Here's the question. We have 16 crystals of space group R-3m that contain nitrogen. Which one has a mean nearest-neighbour distance of 2.1888 Å, within 0.0200 Å? We calculate the mean nearest-neighbour distance with SevenNet-0 in SevenNet, one candidate at a time.

What we know going in is the mean atomic mass of every candidate:

\begin{tabular}{lr}
\hline
candidate & mean atomic mass (u) \\
\hline
GaAl3N4 & 25.84 \\
Zr2SN & 57.13 \\
Ca2NF & 28.29 \\
Ti2NO & 31.43 \\
VMoN2 & 43.73 \\
CaZrN2 & 39.83 \\
In2TeN & 92.81 \\
Zr2NO & 53.11 \\
ZnSiN2 & 30.37 \\
YGa4N5 & 43.78 \\
Zr2SeN & 68.86 \\
ScGaN2 & 35.67 \\
TiMoN2 & 42.96 \\
CaCN2 & 20.03 \\
Zr5Hf2N7 & 65.08 \\
Zr3Nb2N5 & 52.95 \\
\hline
\end{tabular}

We look at earlier results for crystals of space group R-3m that contain nitrogen. Those with a higher mean atomic mass mostly show a larger mean nearest-neighbour distance. So we choose with that in mind.

The first run is GaAl3N4, and it gives 2.0381 Å. Too low. So next we want a higher mean atomic mass. That's ScGaN2, at 35.67 u. It gives 2.1845 Å. So this is the crystal we were looking for.